Here is a search problem. For Si2GeSn (P3m1), at which biaxial strain in the (0001) plane does the density come to 4.47 g/cm³ within 0.01 g/cm³? The runs use r2SCAN in the unnamed code. The available settings are limited to -4.5, -3, -1.5 and 0 %.

We start at 0 %. The result is 4.30 g/cm³.

With the result too low, we use a piece of physics: stretching a crystal usually lowers its density. That puts the next setting at -3 %, and the calculation gives 4.47 g/cm³. This meets the target of 4.47 g/cm³ within the tolerance, which took two runs in all.